## Locating a required substitution energy among arsenic-doped crystals

From a set of 15 arsenic-doped crystals, a crystal with a substitution energy of 1.311 eV, within 0.080 eV, is to be found. For this, PBE+D3(BJ) calculations in the unnamed plane-wave code are carried out on one candidate after another. The table below lists the change in volume per atom of each candidate, as obtained in earlier calculations.

```
candidate,crystal structure,defect,change in volume (%)
Hf2SeS3,P3m1,"As-doped, cell of 24 atoms",-0.652
ZrSnSe2S2,P2/m,"As-doped, cell of 24 atoms",-0.751
WMo3S8,Pmm2,"As-doped, cell of 24 atoms",-0.383
VWSeS3,P3m1,"As-doped, cell of 24 atoms",-1.007
GaTlTeSe,P-6m2,"As-doped, cell of 32 atoms",-2.050
Nb2W2Se3S5,P3m1,"As-doped, cell of 36 atoms",0.078
WTe2,Pmn2_1,"As-doped, cell of 24 atoms",-2.370
Mo2TeSe3,P3m1,"As-doped, −1.5% biaxial strain in the (0001) plane, cell of 54 atoms",-0.773
W3MoS8,Pmm2,"As-doped, cell of 24 atoms",-0.216
MoSe2,R3m,"As-doped, −0.75% biaxial strain in the (0001) plane, cell of 36 atoms",-1.851
TaSeS,P3m1,"As-doped, cell of 36 atoms",-1.371
Hf2Te2SeS,Cm,"As-doped, cell of 24 atoms",-0.260
Hf2Sn2Se3S5,Cm,"As-doped, cell of 24 atoms",-1.563
Bi2Sb4Te9,Cm,"As-doped, cell of 30 atoms",-2.048
MnBi2Te2Se2,Cm,"As-doped, cell of 28 atoms",-1.002
```

Earlier results show a trend for arsenic-doped crystals: those with a larger change in volume per atom mostly have a higher substitution energy. Candidates are chosen with this in mind.

The first candidate is As-doped Hf2SeS3, with a calculated substitution energy of 2.674 eV.

Because the result lies above the target, the choice falls on a crystal with a smaller change in volume per atom, namely As-doped GaTlTeSe (-2.050 %). The calculated value is 0.770 eV.

From the last two results, a straight line gives a change in volume per atom of about -1.653 % as the estimate for the target. The candidate closest to it among those remaining is As-doped Hf2Sn2Se3S5 (-1.563 %), for which the calculation gives 2.688 eV.

Joining the last two results by a straight line places the target near a change in volume per atom of -1.913 %. Among the candidates left, As-doped MoSe2 (-1.851 %) is the closest, and its calculation yields 1.388 eV.

This crystal is therefore the one sought, and the search ends here.